HfSiC2 (P3m1): finding the shear strain between [1-100] and [0001] that gives a wanted minimum optical phonon frequency

We looked for the shear strain between [1-100] and [0001] at which the minimum optical phonon frequency of HfSiC2 (P3m1) comes to 27 cm⁻¹, allowing a tolerance of 1 cm⁻¹. Each run used PBE in VASP. Calculations are available only at the following settings: 0, +0.75, +1.5 and +2.25 %.

The first run, at 0 %, gives 32 cm⁻¹. The first run sat at one end of the available settings and its value came out too high. That leaves only the settings on one side, so the next run uses +1.5 %, which gives 26 cm⁻¹. That is close enough to the target of 27 cm⁻¹, and the search ends. An interpolation between the runs puts the point where the value equals 27 cm⁻¹ at about +1.250 %.